The question is which of 9 crystals that contain tantalum has a Debye temperature of 279 K within 6 K. To answer it, we calculate the Debye temperature with PBE in CP2K 2026.2, taking the candidates one by one. Each candidate's mean nearest-neighbour distance is already available from earlier calculations, and the table below sets these values out.

```
candidate	structure	mean nearest-neighbour distance (Å)
TaRuSb	half-Heusler	2.6887
Ta3WC4	Pm-3m	2.2174
TaGe	rock salt	2.6289
Ta2SiC	P4/mmm	2.4083
ZrTaSi2	Pmmm	2.6672
Mg7Ta	Fm-3m	3.1297
TaHg3	Cu3Au type	3.0707
Ta2SiGe	Pmm2	2.6927
CaTaO3	cubic perovskite	2.1676
```

Since earlier results for crystals that contain tantalum mostly pair a larger mean nearest-neighbour distance with a lower Debye temperature, we can use the mean nearest-neighbour distance to steer the search among these candidates.

1. We start with TaGe, whose Debye temperature comes out as 292 K.
2. This is too high, so a crystal with a larger mean nearest-neighbour distance is chosen next: ZrTaSi2, with a mean nearest-neighbour distance of 2.6672 Å. It gives 375 K.
3. Against the rule of thumb, the result for ZrTaSi2 moved away from the target, so the mean nearest-neighbour distance alone does not settle the matter. We proceed with the next step. As the last result is too high, we pick TaHg3, whose mean nearest-neighbour distance of 3.0707 Å is larger, and find 193 K.
4. Since the value is too low, the search turns to a smaller mean nearest-neighbour distance, choosing Ta2SiGe (2.6927 Å). It gives 281 K.

The search ends with Ta2SiGe, whose value of 281 K meets the target after four runs.